Matching a required substitution energy within a set of antimony-doped crystals that contain carbon

The search is for a crystal among 14 antimony-doped crystals that contain carbon whose substitution energy is 3.1 eV within 0.2 eV. Calculations with r2SCAN in VASP are done for one candidate at a time.

Earlier calculations provide change in volume per atom for all candidates, as summarised below.

| candidate | crystal structure | defect | change in volume (%) |
|---|---|---|---|
| Al4SeC2S | I-4 | Sb-doped, cell of 64 atoms | 1.00 |
| Hf2SnC | P6_3/mmc | Sb-doped, cell of 32 atoms | -0.01 |
| MoSi3C4 | P3m1 | Sb-doped, cell of 32 atoms | 2.63 |
| SnC | R-3m | Sb-doped, cell of 28 atoms | 0.22 |
| SnC7 | P-43m | Sb-doped, cell of 32 atoms | 0.42 |
| Ti4AlGeC2 | P-6m2 | Sb-doped, cell of 32 atoms | 1.42 |
| GeSiC2 | P-4m2 | Sb-doped, cell of 32 atoms | 1.87 |
| Ge4SnC | P3m1 | Sb-doped, cell of 24 atoms | 1.14 |
| SiC | P6_3mc | Sb-doped, cell of 32 atoms | 3.07 |
| NbSiC2 | P3m1 | Sb-doped, cell of 32 atoms | 0.90 |
| Si3Ge2Sn2C3 | P3m1 | Sb-doped, cell of 30 atoms | 0.64 |
| GeC | R3m | Sb-doped, cell of 30 atoms | 2.49 |
| Si5Ge2SnC4 | R3 | Sb-doped, cell of 24 atoms | 3.59 |
| VRuCN | P3m1 | Sb-doped, cell of 32 atoms | 3.31 |

Since earlier results for antimony-doped crystals that contain carbon show that a higher substitution energy is mostly found together with a larger change in volume per atom, the candidates were chosen accordingly.

1. Sb-doped MoSi3C4 was calculated first and gives 3.4 eV.
2. As the result is above the target, Sb-doped GeC was chosen next for its smaller change in volume per atom (2.49 %). This gives 3.5 eV.
3. For Sb-doped GeC, the result went the wrong way despite its change in volume per atom. Other factors besides change in volume per atom clearly play a part, so further candidates are calculated. To bring the result down, Sb-doped Ti4AlGeC2 was tried, having a smaller change in volume per atom of 1.42 %. It gives 0.5 eV.
4. To bring the result up, Sb-doped GeSiC2 was tried, having a larger change in volume per atom of 1.87 %. It gives 3.1 eV.

This crystal meets the tolerance and is the one that was looked for.